# Candidates from crystals that contain silver with a required mean nearest-neighbour distance

Which of 14 crystals that contain silver has a mean nearest-neighbour distance of 2.8645 Å, within 0.0400 Å? To find out, we calculate the mean nearest-neighbour distance of one candidate after another with PBEsol in Quantum ESPRESSO 7.5.

For all candidates, the mean atomic mass is known in advance. The values are as follows.

```
candidate     structure  mean atomic mass (u)
Sr2AgAuO4          C2/m                  68.0
Ag2PdPbO4         I-4m2                  74.2
Ag3Au              R-3m                 130.1
TaCuAg2Se4        P-42m                  97.0
AlAg3             Fm-3m                  87.6
NbAg               Cmmm                 100.4
AgCl          CsCl type                  71.7
InAgW2O8           P2/c                  59.9
Ta6AgAu            Pm-3                 173.8
YAg2B2C          I4/mmm                  56.4
Co3Ag             P-6m2                  71.2
MgAg2Au         Heusler                 109.3
KAgBr2            P-3m1                  76.7
In2Ag3Au2Pd3         Pm                 126.6
```

Since earlier results for crystals that contain silver show that a higher mean atomic mass mostly goes with a larger mean nearest-neighbour distance, the mean atomic mass serves as a guide in this search. Starting with MgAg2Au, we obtain a mean nearest-neighbour distance of 2.8061 Å. To bring the value up, we go to a higher mean atomic mass. The candidate In2Ag3Au2Pd3, at 126.6 u, gives 2.7607 Å. Against expectation, the result for In2Ag3Au2Pd3 is further off. The mean atomic mass is only a rough guide, and the search proceeds. To bring the value up, we go to a higher mean atomic mass. The candidate Ag3Au, at 130.1 u, gives 2.8597 Å. The search is complete after three runs, with this crystal as the result.